Calculations with AM05 in VASP 6.6.1 were run to find the share of Ti replaced by Zr that brought the density of TiO (P-62m) to 5.6 g/cm³ within 0.1 g/cm³. Runs were possible only at 0, 16.7, 50, 83.3 and 100 %.

The search started at 0 %, which gave 5.2 g/cm³.

The search started from an end setting, where the value was found to be too low. This left settings on one side only. 50 % followed and yielded 6.2 g/cm³.

By linear estimate from the two latest runs, the target lay near 20 %. The next run used 16.7 % and gave 5.6 g/cm³.

The result met the target of 5.6 g/cm³ within the tolerance, so no further runs were made.

All runs from the steps above were collected in the table below, earliest first.

| share replaced (%) | density (g/cm³) |
|---|---|
| 0 | 5.2 |
| 50 | 6.2 |
| 16.7 | 5.6 |